### Searching crystals that contain niobium for a target onset of strong absorption

Search among 12 crystals that contain niobium for an onset of strong absorption of 4.93 eV within 0.07 eV, calculating one candidate at a time with r2SCAN in VASP. Earlier calculations give the minimum direct gap of each candidate:

```
candidate,structure,minimum direct gap (eV)
Nb2MoO8,Cmm2,2.04
Y2TaNbO8,P2,4.27
NaNbO3,P4mm,3.06
K2TaNbO6,R3m,2.57
Rb2KNb3O9,P3m1,3.10
CaNbVO6,Cm,2.89
TaNbIn2O8,P2,4.06
LiNbO3,P4mm,3.11
Li3NbO4,I-43m,4.46
AgNbO3,P4mm,2.06
NbTlF8,Amm2,2.88
Sc2TaNbO8,P2,4.15
```

Earlier results for crystals that contain niobium show that those with a larger minimum direct gap mostly have a higher onset of strong absorption. This guides the choice.

First candidate: LiNbO3, onset of strong absorption 4.20 eV.

The result is too low, so Sc2TaNbO8 follows, its minimum direct gap larger at 4.15 eV. Result 4.49 eV.

That is too low, so the next candidate has a larger minimum direct gap: Li3NbO4, with 4.46 eV. It gives 4.93 eV.

This is the crystal sought, found after three runs.